Here the strain along [0001] under uniaxial stress is varied until the band gap of BaCO3 (R3m) lies within 0.01 eV of 5.07 eV. Every run uses r2SCAN and the program GPAW. The settings at which a run can be made are 0, +1.5, +3 and +4.5 %, and none besides.

A first calculation at 0 % yields 5.19 eV. The opening run, at an extreme setting, gave too high a value. That leaves settings on a single side. Next is +1.5 %, with a result of 5.13 eV. The straight line through the last pair of points crosses the target at about +3.0 %, so the next run is at +3 %, the nearest setting. It yields 5.08 eV. This is within the tolerance, so the search stops here.